In this part we want to find which of 11 films that contain tellurium has a work function of 4.56 eV, within 0.06 eV. The work function is calculated for one candidate at a time with PBE in the unnamed plane-wave code.

We start from the mean nearest-neighbour distances of the candidates, which were calculated before:

```
candidate         crystal structure                     film  mean nearest-neighbour distance (Å)
SnPbTe2(010)                   C2/m                    6.9 Å                               3.1405
CrNiTeSe(11-20)                   –   8 Å, Se at the surface                               2.5130
La2ScTaTe2(100)                   –   9 Å, Ta at the surface                               2.9183
Ti2MnTe6(001)                     –   8 Å, Ti at the surface                               2.6864
Rb2NiTe2(010)                  Immm                   12.3 Å                               2.9697
CrAgTe2(11-20)                  R3m                    6.2 Å                               2.6931
B2Te5(100)                     I4/m                    4.0 Å                               2.3864
Pd3Te4Se2(10-10)                  –  11 Å, Se at the surface                               2.6300
Cd2TeSe(110)                      –   8 Å, Te at the surface                               2.8117
CsVAs2Te7(100)                   C2                   15.9 Å                               2.7291
CrNiTe2(11-20)                    –   8 Å, Te at the surface                               2.5880
```

To pick candidates, we used a trend from earlier results for films that contain tellurium. There, a larger mean nearest-neighbour distance mostly comes with a smaller work function.

First we calculated Rb2NiTe2(010): 3.65 eV. This is too low, so next we tried a crystal with a smaller mean nearest-neighbour distance: Ti2MnTe6(001), whose mean nearest-neighbour distance is 2.6864 Å. It gives 4.88 eV. A straight line through the last two results puts the target at a mean nearest-neighbour distance of about 2.7601 Å. Of the candidates left, CsVAs2Te7(100) comes nearest (2.7291 Å), and it gives 4.56 eV. Since this is within the tolerance of the target, we can stop here.